Calculations with PBEsol, performed in the unnamed plane-wave code, are used to determine the strain along [001] under uniaxial stress at which Be4CdTe5 (I-4m2) attains a uniaxial stress of 1.1 GPa, to within 0.1 GPa. The set of settings at which calculations were possible is limited to -1.6, -0.8, +0.8 and +1.6 %.

The starting point is -0.8 %, for which the calculation returns -0.5 GPa. The value obtained so far is too low. Since more stretching needs more tensile stress, the next run uses +0.8 %, which gives 0.5 GPa.

A straight line through the last two results reaches the target at about +1.76 %. The nearest available setting is +1.6 %, which gives 1.1 GPa. The result at +1.6 %, 1.1 GPa, satisfies the target, so +1.6 % is taken as the answer.